Strain along [100] under uniaxial stress as a control on the minimum optical phonon frequency of SiGeO4 (Cmmm)

At which strain along [100] under uniaxial stress does the minimum optical phonon frequency of SiGeO4 (Cmmm) reach 176 cm⁻¹, within 1 cm⁻¹? I answer this question with calculations using PBEsol in VASP 6.6.1. Calculations are available only at the following settings: -1.6, -0.8, 0, +0.8 and +1.6 %.

At 0 %, the starting point, the result is 182 cm⁻¹. This is too high. Since one run does not tell me in which direction to move, I made a second run at +0.8 %, which gives 184 cm⁻¹. From the last two runs, a linear estimate puts the target at roughly −2.40 %. At −1.6 %, the nearest available setting, the result is 176 cm⁻¹. With this result inside the tolerance, no further runs are needed. The search took three runs.